This memo records a search for the biaxial strain in the (10-10) plane at which ZnO (wurtzite) has a mean nearest-neighbour distance of 1.9712 Å, within 0.0003 Å, using Tersoff in LAMMPS. The set of permitted settings is -0.8, 0, +0.8 and +1.6 %. Runs outside this set are not possible.

At +0.8 %, the first result is 1.9720 Å. Stretching a crystal usually moves its atoms apart. With the value too high, this points to -0.8 % as the next setting. Result: 1.9648 Å.

Between -0.8 % and +0.8 % the result crosses the target. The run at 0 % gives 1.9712 Å. This satisfies the tolerance, so no further runs are needed. Total: three runs.